Which crystal should we pick? The candidates are 9 crystals that contain mercury. The goal is a band gap of 0.7 eV, within 0.1 eV. We compute the band gap of each candidate separately, with PBE+D3 in CP2K. Before these calculations, each structure was relaxed with PBEsol.

The mean atomic mass needs no new calculation. Here are the known values for all candidates.

```
candidate      structure  mean atomic mass (u)
Al3InHg2Se8           C2                 87.77
ZnCdHgTe3             P1                126.86
Sr3Ca3Au2Hg2        Amm2                117.82
ZnHgSeS              R3m                 94.25
HgAl2Se4             I-4                 81.49
CaHgSb             P-62m                120.81
ZnHg2Te2S           Imm2                125.64
AlInHgSe4            I-4                 94.04
Sr3Ca3ZnAu2Hg       Amm2                104.30
```

For crystals that contain mercury, past results show a trend. When the mean atomic mass is higher, the band gap is mostly smaller. We let this guide the search. The first candidate is ZnHgSeS. Its band gap comes out at 0.3 eV. With the result below the target, the search moved to HgAl2Se4, whose mean atomic mass is lower at 81.49 u, and obtained 1.6 eV. A linear estimate gives a mean atomic mass of about 90.32 u. We choose Al3InHg2Se8, whose mean atomic mass of 87.77 u is the closest remaining. The calculation gives 1.3 eV. Above the target, so the next candidate should have a higher mean atomic mass. AlInHgSe4, at 94.04 u, gives 1.0 eV. The search is over, and it found no match. Keep in mind what the rule told us. The wanted mean atomic mass lies between 94.04 u and 94.25 u. Every untried candidate falls outside this range. For reference, AlInHgSe4 gave the closest result, 1.0 eV.